Screening crystals of space group P4mm for a wanted minimum direct gap

The aim is to find which of 15 crystals of space group P4mm has a minimum direct gap of 2.7 eV, within 0.1 eV. The minimum direct gap is calculated for one candidate at a time with r2SCAN+rVV10 in the unnamed plane-wave code. Earlier calculations provide the volume per atom of each candidate, as listed below.

| candidate | volume per atom (Å³) |
|---|---|
| ZnPbO2 | 16.1 |
| GeSnO2 | 15.3 |
| GePbSe2 | 26.2 |
| Sr2ZrTiO6 | 13.1 |
| CdPbO2 | 17.5 |
| CaTi2PbO6 | 12.0 |
| ZnGeO2 | 14.3 |
| Ba2HfTiO6 | 13.7 |
| SrTiO3 | 11.8 |
| Cu2Bi2SeSO2 | 16.4 |
| SrSnO2 | 17.0 |
| Ba2TiPbO6 | 14.3 |
| ZnSnO2 | 16.7 |
| ZnCdSn2O4 | 14.9 |
| YCuCl2F2 | 16.9 |

The next candidate was chosen using a trend from earlier results for crystals of space group P4mm: a larger volume per atom mostly goes with a smaller minimum direct gap.

For the first candidate, YCuCl2F2, the result is 2.3 eV.

This is too low, so a crystal with a smaller volume per atom is next: ZnCdSn2O4, whose volume per atom is 14.9 Å³. It gives 1.3 eV.

The result of ZnCdSn2O4 goes against the rule of thumb and lies further from the target, so the volume per atom does not explain everything. The search continues. Since the value is too low, the next candidate is SrTiO3, with a smaller volume per atom of 11.8 Å³. Its result is 2.7 eV.

This is within the tolerance, and the search ended after three runs with this crystal.